We look for a transverse speed of sound of 1.88 km/s, within 0.10 km/s, among 12 crystals of space group C2/m. The transverse speed of sound is calculated with PBE in VASP 6.6.1, one candidate at a time. Here is the mean atomic mass of each candidate. These values are already known.

| candidate | mean atomic mass (u) |
|---|---|
| ZnAg2SnO4 | 58 |
| Mg4ZrSiO8 | 25 |
| Rb4PdPtC4 | 69 |
| Mg4ZnO5 | 24 |
| AlIn2Cu3O6 | 45 |
| NiCu2Pt | 95 |
| YScIn2N4 | 52 |
| Zr3GeO8 | 40 |
| Sc2AlN3 | 26 |
| Sr2P2CCl2 | 46 |
| Mg4ZnSe5 | 56 |
| Mg4ZnS5 | 32 |

We can lean on earlier results for crystals of space group C2/m. In those, crystals with a higher mean atomic mass mostly had a lower transverse speed of sound. The choice follows this trend.

1. We begin with Mg4ZnSe5 and get 2.96 km/s.
2. We are above the target. So we look for a higher mean atomic mass. Rb4PdPtC4, at 69 u, gives 1.87 km/s.

This is the crystal we were looking for.